# Which pressure puts the c-axis Drude plasma energy of In3Ni2 (P-3m1) where I want it

Target for In3Ni2 (P-3m1): a c-axis Drude plasma energy of 4.54 eV, within 0.01 eV. I change the pressure and calculate each setting with PBEsol in VASP. I can only run the calculations at 0, 3, 6 and 9 GPa.

Run 1 at 0 GPa: 4.37 eV. My starting point was already at the end of the range, and the result there was too low. That leaves only one direction to go, so the next run was 6 GPa, which gave 4.54 eV. This is within tolerance, so the search ends after two runs.